# Selecting from crystals of space group Cm that contain germanium by their minimum direct gaps

Calculations with PBE, carried out in CP2K for one candidate after another, are used to find which of 11 crystals of space group Cm that contain germanium has a minimum direct gap of 0.91 eV within 0.10 eV. Relaxation of the crystal structures had been carried out with PBEsol before the present calculations. As a guide, the known mean atomic mass of each candidate is collected in the table that follows.

```
candidate	mean atomic mass (u)
Hf3GeO8	61
Al2Ga2GeO8	30
CdGe2SnN4	54
Zr3GeO8	40
Ge4TeSeS2	70
SiGe	50
GeSnTe2	112
Ge3Te2S	84
GeB12C2	15
Si3Ge2	46
Ti3GeO8	29
```

Previous results for crystals of space group Cm that contain germanium indicate that a higher mean atomic mass mostly comes with a smaller minimum direct gap. Candidates are chosen with this in mind. The search starts with Ge4TeSeS2. Its minimum direct gap is 0.25 eV. Being too low, the value points to a lower mean atomic mass. Accordingly, CdGe2SnN4 (54 u) is calculated next, giving 0.66 eV. A straight line through the last two results puts the target at a mean atomic mass of about 44 u. Of the crystals left, Si3Ge2 comes nearest, at 46 u, and gives 0.91 eV. Since this falls within the tolerance, the search is complete and this crystal is the answer.